**Finding the strain along [1-100] under uniaxial stress that gives In8TeSe4S3 (P3m1) the density we want**

Our goal here is a density of 5.165 g/cm³ for In8TeSe4S3 (P3m1), within 0.005 g/cm³. We vary the strain along [1-100] under uniaxial stress and calculate each setting with r2SCAN+D3(BJ) in VASP 6.6.1. The settings we can actually compute are -2, -1, 0, +1 and +2 %, and that is the full list.

We start at +2 % and get 5.145 g/cm³. Right now we are too low. Here the physics helps: stretching a crystal usually lowers its density. That points us to +1 %, which gives 5.168 g/cm³.

That falls inside the tolerance around the target, and we are done after two runs. An interpolation between the runs gives about +1.13 % for exactly 5.165 g/cm³.